Which of 13 copper-doped crystals has a substitution energy of 2.846 eV (tolerance 0.200 eV)? Candidates are evaluated sequentially with PET-OMat-S+D3(BJ) in UPET. From earlier calculations, the candidates have the following distances to the site's neighbours:

| candidate | crystal structure | defect | mean distance to neighbours (Å) |
|---|---|---|---|
| MgZnH4O4 | C2/m | Cu-doped, cell of 40 atoms | 2.1317 |
| Mg3ZnO4 | Pm-3m | Cu-doped, cell of 32 atoms | 2.1395 |
| TiPtGe | half-Heusler | Cu-doped, cell of 24 atoms | 2.5035 |
| MgZnGeO4 | Imma | Cu-doped, cell of 28 atoms | 2.0890 |
| Na3AgO | Pm-3m | Cu-doped, cell of 35 atoms | 3.2011 |
| PbI2 | P6_3mc | Cu-doped, cell of 24 atoms | 2.9433 |
| Rb2MnS2 | Ibam | Cu-doped, cell of 30 atoms | 2.4017 |
| KMgAs | P4/nmm | Cu-doped, cell of 24 atoms | 2.6555 |
| CaLi3MnN3 | R-3 | Cu-doped, cell of 32 atoms | 2.1885 |
| Zn2PHO5 | P-1 | Cu-doped, cell of 36 atoms | 2.0471 |
| SiSe2 | Ibam | Cu-doped, cell of 36 atoms | 2.3645 |
| ScZnAlO4 | R3m | Cu-doped, cell of 28 atoms | 1.9810 |
| MgZn2S3 | R3m | Cu-doped, cell of 24 atoms | 2.3081 |

The selection is guided by earlier results for copper-doped crystals: in these, the substitution energy mostly falls as the distance to the site's neighbours rises. For Cu-doped KMgAs, the first candidate, the calculated substitution energy is 1.810 eV. The result is too low. Next is a crystal with a smaller distance to the site's neighbours: Cu-doped Rb2MnS2, with 2.4017 Å. It gives 0.687 eV. For Cu-doped Rb2MnS2, the deviation from the target increased against expectation. Distance to the site's neighbours alone does not determine the outcome. To bring the result up, I went to Cu-doped ScZnAlO4, which has a smaller distance to the site's neighbours (1.9810 Å). Its result was 2.663 eV. This is the crystal that was sought, and the search ends.